### Screening films with (11-20) faces that contain tellurium for a wanted band gap

Out of 10 films with (11-20) faces that contain tellurium, we want the one with a band gap of 1.410 eV within 0.060 eV. The band gap comes from PBEsol calculations in VASP, done candidate by candidate. Before starting, it helps to have the mean nearest-neighbour distance of each candidate at hand. These values come from earlier calculations:

\begin{tabular}{lrrr}
\hline
candidate & crystal structure & film & mean nearest-neighbour distance (Å) \\
\hline
Bi2TeSe(11-20) & R-3m & 9.4 Å & 2.8916 \\
Zn3Te2Se(11-20) & P3m1 & 4.2 Å & 2.4678 \\
Zn4HgTe5(11-20) & R3m & 8.7 Å & 2.6094 \\
ZnCdTeSe(11-20) & R3m & 6.5 Å & 2.4990 \\
MnCdTe2(11-20) & P3m1 & 9.0 Å & 2.6894 \\
TlBiTeSe(11-20) & R3m & 4.4 Å & 2.8228 \\
MnTe(11-20) & NiAs type & 6.2 Å & 2.6644 \\
Bi4Te3(11-20) & R-3m & 11.2 Å & 3.0075 \\
In2TeSe(11-20) & R-3m & 6.4 Å & 2.8782 \\
PtTe(11-20) & R-3m & 4.0 Å & 2.4839 \\
\hline
\end{tabular}

To pick candidates we lean on earlier results for films with (11-20) faces that contain tellurium: those with a larger mean nearest-neighbour distance mostly have a smaller band gap. For In2TeSe(11-20), the first candidate, the band gap is 0.000 eV. Below target, so we go to Zn4HgTe5(11-20), whose mean nearest-neighbour distance is smaller at 2.6094 Å. Result: 1.419 eV. That is within the tolerance, so this is the crystal we were looking for.